## Identifying a crystal with the target elastic constant C11 among crystals that contain zirconium

Among 12 crystals that contain zirconium, we look for one with an elastic constant C11 of 146.73 GPa within 10.00 GPa, calculating candidates one at a time with SevenNet-0 in SevenNet 0.13.0. Values of volume per atom for all candidates, taken from earlier calculations, are as follows.

```
candidate             volume per atom (Å³)
ZrV2 (cubic Laves)                  16.611
ZrHfTa2Nb2V2C8 (R3m)                11.116
ZrNiP2 (P4/nmm)                     14.650
Zr4HfC2N3 (I4/mmm)                  12.513
Zr2Hf2NbN5 (R3m)                    11.821
ZrHfSnSe6 (P3m1)                    24.887
Zr2SN (R-3m)                        15.348
ZrSiGeSnO8 (I-4m2)                  11.690
SrZrAl2O6 (P4/mmm)                  10.380
Zr10Al3Sn3 (P-62m)                  22.192
Zr2HfNbO8 (P-4m2)                   11.436
BaZrS3 (P6_3/mmc)                   26.015
```

Earlier results for crystals that contain zirconium show that those with a larger volume per atom mostly have a lower elastic constant C11, which guides the choice. Zr4HfC2N3 comes first and gives 391.65 GPa. The value exceeds the target, so ZrHfSnSe6, with a larger volume per atom of 24.887 Å³, comes next and gives 82.45 GPa. The straight line through the last two results reaches the target near a volume per atom of 22.315 Å³. The nearest candidate left is Zr10Al3Sn3 (22.192 Å³), with 147.56 GPa. This is the crystal sought, and the search ends.